At which biaxial strain in the (11-20) plane does the minimum direct gap of Cd2SeS (P3m1) reach 0.570 eV, within 0.010 eV? I ran PBEsol calculations in GPAW 26.7.0 to find out. For this check, the available settings are 0, +0.75, +1.5 and +2.25 %, so the answer has to come from one of those.

First run at 0 %: 0.637 eV.

First run: an extreme setting, and the value is too high. There is nothing further out in that direction, so the search moves the other way. +0.75 % gives 0.570 eV. This one is inside the tolerance, and the search ends with two runs.